## Selection of a crystal of prescribed density from crystals that contain aluminium

The target is a density of 3.04 g/cm³ ± 0.20 g/cm³. Among 12 crystals that contain aluminium, candidates are calculated one by one using r2SCAN (VASP). Known values of mean atomic mass for all candidates are as follows.

| candidate | structure | mean atomic mass (u) |
|---|---|---|
| La2LuAlO6 | P-6m2 | 57.6 |
| Al6SbAs5 | P3m1 | 54.9 |
| Al4CoPtRh2 | P4/mmm | 71.0 |
| AlB2PN2 | P3m1 | 17.9 |
| Y3AlC | Pm-3m | 61.1 |
| AlCuSe2 | P-4m2 | 62.1 |
| AlGa5As2N4 | P3m1 | 48.5 |
| ZnAlAsSe | R3m | 61.6 |
| Nb3Al2W3 | R32 | 110.5 |
| HfAlPd | half-Heusler | 104.0 |
| Al2SbP3 | P3m1 | 44.8 |
| Al2GaAs2P | Imm2 | 50.8 |

The selection is guided by earlier results for crystals that contain aluminium: in these, mean atomic mass and density mostly increase together.

Initial candidate: ZnAlAsSe, with 4.49 g/cm³. This is above the target, so the next candidate has a lower mean atomic mass: AlGa5As2N4, with a mean atomic mass of 48.5 u. It gives 5.48 g/cm³. The value for AlGa5As2N4 does not follow the expected dependence on mean atomic mass. The search proceeds with the remaining candidates. Since the result is too high, the next candidate has a lower mean atomic mass. AlB2PN2, with 17.9 u, gives 3.11 g/cm³. This crystal is therefore identified as the one sought, and no further candidates are examined.